The aim was to find the biaxial strain in the (11-20) plane that brings the density of MgZn2CdO4 (R3m) to 5.174 g/cm³, within 0.006 g/cm³. I calculated it with MACE-MPA-0+D3(BJ) in MACE. Calculations are possible at 0, +0.75, +1.5 and +2.25 % only, and at no other setting.

The first run, at 0 %, gives 5.254 g/cm³. The current value is too high. From physics, stretching a crystal usually lowers its density. The next setting is therefore +1.5 %, and there the value is 5.171 g/cm³.

The result meets the target of 5.174 g/cm³ within the tolerance, so the search ends after two runs. Interpolated between the runs, the value of exactly 5.174 g/cm³ lies at about +1.446 %.